At which number of layers does the band gap of ZrHf2Se6 (P-31m) reach 0.46 eV, give or take 0.01 eV? Calculations with PBE+D3(BJ) in VASP can answer that. Runs are possible at 1, 2, 3 and 4 layers, and at no other settings.

At 2 layers, the first calculation comes out at 0.36 eV. It is too low so far, but one run alone cannot tell us which way to move. A second run at 4 layers gives 0.29 eV. Since the value drifted further from the target, we switch to the other side, at 1 layer, and get 0.46 eV. That is within the tolerance, so the search ends here after three runs.